The aim is to find the biaxial strain in the (100) plane that brings the density of GaCuAsCl (I2_12_12_1) to 4.437 g/cm³ with a tolerance of 0.005 g/cm³. Calculations are carried out at the PET-OMat-S level in UPET 0.3.1. The search is restricted to the discrete settings -2.4, -1.6, -0.8 and 0 %.

Starting at 0 %, we obtain 4.403 g/cm³.
The present value is too low. Because stretching a crystal usually lowers its density, the appropriate next setting is -1.6 %, and this yields 4.466 g/cm³.
A linear estimate from the two latest runs gives approximately -0.86 %. Running at the nearest available setting, -0.8 %, yields 4.435 g/cm³.
Agreement with 4.437 g/cm³ is thus achieved within the tolerance, concluding the search after three runs.